Calculations with GFN1-xTB in tblite are used to identify the strain along [111] under uniaxial stress that brings the volume per atom of InP (zinc blende) to 26.63 Å³, within 0.01 Å³. For this purpose, computations are limited to the values -1.5, -1, -0.5 and 0 %.

The starting point is -1.5 %, which gives 26.49 Å³. The result so far is too low. The relation that stretching a crystal usually gives it more volume determines the side on which the search continues, and the calculation at -1 % yields 26.55 Å³. A straight line fitted to the last two values meets the target at approximately -0.33 %. The run at -0.5 %, the setting closest to this estimate, returns 26.61 Å³. Since the previous change was in the right direction but too small, the setting is advanced to 0 %, where the result is 26.66 Å³. The search ends without a setting that meets the tolerance. The target of 26.63 Å³ falls between the values obtained for -0.5 % and 0 %, two neighbouring settings, and the nearer result is that of -0.5 %, namely 26.61 Å³. Interpolating linearly between them gives an estimate of about -0.30 %.